Crystals of three elements: identification of a crystal with a specified effective hole mass

Which of 15 crystals of three elements has an effective hole mass of 0.889 mₑ within 0.050 mₑ? To answer this, the effective hole mass was calculated candidate by candidate using r2SCAN in GPAW. The table below lists the minimum direct gap of each candidate as known from earlier calculations.

| candidate | minimum direct gap (eV) |
|---|---|
| Si3Ge2Sn (Imm2) | 0.31 |
| B6AsP5 (Cm) | 1.52 |
| AlInP2 (P3m1) | 2.05 |
| In2Ge2O7 (C2/m) | 2.71 |
| K5Sr2Bi3 (I4/mmm) | 0.45 |
| ZnSn2O3 (C2/m) | 1.98 |
| YScO3 (P3m1) | 4.52 |
| Al2AsP (P-4m2) | 1.83 |
| Na3TaS4 (I-43m) | 2.54 |
| CsNbO3 (Amm2) | 4.85 |
| HfSiO4 (P321) | 5.11 |
| CaGeN2 (R-3m) | 2.13 |
| Nb2SnO6 (P-3m1) | 1.46 |
| Rb2Pt3S4 (Fmmm) | 1.76 |
| Nb2Pb4O9 (P-3m1) | 2.92 |

Earlier results for crystals of three elements show that those with a larger minimum direct gap mostly have a larger effective hole mass. This trend guided the choice of candidates.

For Al2AsP, the first candidate, the calculated effective hole mass is 0.309 mₑ.

Since the value falls short of the target, Nb2Pb4O9 was taken next because of its larger minimum direct gap of 2.92 eV. The result is 1.505 mₑ.

Linear estimate: a minimum direct gap of about 2.36 eV. Nearest remaining candidate: Na3TaS4, with 2.54 eV. Result: 0.875 mₑ.

With this result within the tolerance, the search is complete. It required three runs.